Calculations with PBEsol in VASP serve to find the strain along [0001] under uniaxial stress that brings the volume per atom of AlInAs2 (R3m) to 25.15 Å³, to within 0.02 Å³. Calculations are available only at -3.6, -2.4, -1.2 and 0 %, so the answer must be chosen from these settings.

A first calculation at -1.2 % yields 25.31 Å³. It is known that stretching a crystal usually gives it more volume. The present value is too high, so the search moves to -3.6 % and obtains 24.99 Å³. A straight line through the last two runs reaches the target near -2.4 %. The nearest available setting, -2.4 %, gives 25.15 Å³. This meets the target of 25.15 Å³ within the tolerance, and no further runs are needed.